We searched 15 sheets that contain sulfur for one with an ionisation energy of 5.50 eV, within 0.07 eV, calculating the ionisation energy of each candidate in turn with HSE06 in VASP. The crystal structures had been relaxed beforehand with PBE.

The table below gives the band gap for each candidate, taken from calculations made earlier.

```
candidate,band gap (eV)
PtSnSe3S,1.55
Hf4TeSe4S3,0.71
Zr2Hf2TeSe3S4,1.00
ZrHf2Se3S3,1.49
Hf2SeS3,1.70
Hf6TeSe10S,1.18
ZrHfSe2S2,1.42
SiS2,4.61
Hf2TiSeS5,1.24
Sc4Se3S3,2.49
HfSn3Se2S6,1.40
Hf3TeS5,0.80
ZrSn2S6,1.84
Ge4SeS3,2.08
Sn2Se3S,1.42
```

We used a trend seen in earlier results for sheets that contain sulfur: a larger band gap mostly went with a higher ionisation energy.

1. The calculation for the first candidate, Sn2Se3S, gave 6.70 eV.
2. That was too high, so a crystal with a smaller band gap came next: Hf4TeSe4S3, whose band gap was 0.71 eV. It gave 5.50 eV.

That result matched 5.50 eV within the tolerance, so the search stopped after two runs.